## Elastic constant C11 among crystals of space group P3m1

The question addressed here is which of 12 crystals of space group P3m1 has an elastic constant C11 of 167.1 GPa, within 5.0 GPa. The elastic constant C11 is calculated for one candidate at a time with EAM in LAMMPS. For each candidate the volume per atom is known from prior calculations, as set out below.

\begin{tabular}{lr}
\hline
candidate & volume per atom (Å³) \\
\hline
Al2NiCuPt & 14.64 \\
Al6CoPt3 & 15.95 \\
CoNiCu & 11.26 \\
Fe3CoNiPt & 11.46 \\
Co5CuAg6 & 14.37 \\
Fe2Co2NiPd & 11.99 \\
Co5Ag6Au & 14.72 \\
TiTaCo & 15.55 \\
CoNi2Cu2Pt & 11.80 \\
CoNiCu2 & 11.52 \\
AlCuAg2 & 15.83 \\
Co6Ni5Cu & 11.13 \\
\hline
\end{tabular}

Earlier results for crystals of space group P3m1 show that those with a larger volume per atom mostly have a lower elastic constant C11, and this tendency guides the choice of candidates.

Starting with Fe3CoNiPt, the calculated elastic constant C11 amounts to 353.4 GPa. Because this value is above the target, the next calculation concerns Al6CoPt3, whose volume per atom is larger, at 15.95 Å³. It returns 114.7 GPa. According to a straight line through the two most recent results, the target corresponds to a volume per atom of about 14.96 Å³. The candidate closest to this value is Co5Ag6Au, with 14.72 Å³, and it produces 214.7 GPa. A straight line through the last two results places the target at a volume per atom of about 15.31 Å³. Among the remaining candidates, TiTaCo comes nearest, with 15.55 Å³, and gives 219.8 GPa. The result for TiTaCo moved away from the target, contrary to the rule of thumb, which shows that the volume per atom does not determine the outcome alone. The search continues nonetheless. As the result is too high, AlCuAg2 is chosen next, its volume per atom of 15.83 Å³ being larger. It produces 166.0 GPa. The result matches the target of 167.1 GPa, so this crystal is the one sought, found after five runs.